Target: a density of 18.661 g/cm³ ± 0.400 g/cm³, among 9 crystals that contain tantalum. Each density is calculated individually with r2SCAN in the unnamed code.

The mean atomic mass of each candidate is already known:

| candidate | structure | mean atomic mass (u) |
|---|---|---|
| Ta6Nb | C2/m | 168 |
| TaNi | P4/nmm | 120 |
| TaSi2 | Fddd | 79 |
| K2TaNbO6 | P4/mmm | 45 |
| TaSi3C4 | P3m1 | 39 |
| TaPt | P4/nmm | 188 |
| TaSi4C5 | P3m1 | 35 |
| TaNi3 | P6_3/mmc | 89 |
| TaPd | P4/nmm | 144 |

Previous results for crystals that contain tantalum show mean atomic mass and density rising together in most cases, with a higher mean atomic mass usually paired with a higher density. This guides the selection. Starting with TaSi3C4, we obtain a density of 5.756 g/cm³. The value falls short. TaPt, with a higher mean atomic mass of 188 u, is tried next and gives 18.693 g/cm³. This crystal matches the target of 18.661 g/cm³, and the search ends after two runs.